This record follows a search through 15 crystals of space group R3m for an elastic constant C11 of 87 GPa, within 5 GPa. Each candidate is calculated in turn with SevenNet-l3i5+D3(BJ), using SevenNet 0.13.0. We already have the mean nearest-neighbour distance of every candidate from earlier calculations. These values are:

| candidate | mean nearest-neighbour distance (Å) |
|---|---|
| In2CS | 2.2812 |
| Zn2Cd2TeSe2S | 2.5072 |
| Zn3Cd2Te5 | 2.6879 |
| Cs2PbI3Cl3 | 2.9994 |
| BiSbTeSe2 | 2.9122 |
| YSc2In2N5 | 2.3122 |
| Zn2PI | 2.4124 |
| Al2AsP | 2.3798 |
| Mg2PCl | 2.4391 |
| Mg2PI | 2.5187 |
| Zr2BrN2Cl | 2.3734 |
| ZnCdSe2 | 2.5065 |
| LiCd5O3F5 | 2.1547 |
| MgZn3CdO5 | 1.9997 |
| Al2SeS | 2.3859 |

For crystals of space group R3m, earlier results suggest that a larger mean nearest-neighbour distance usually comes with a lower elastic constant C11, and the search follows this.

For the first candidate, Zn2Cd2TeSe2S, the elastic constant C11 comes out as 74 GPa.

Too low. Moving to a smaller mean nearest-neighbour distance, the search takes Mg2PCl, at 2.4391 Å, which returns 90 GPa.

This crystal meets the target of 87 GPa, and the search stops after two runs.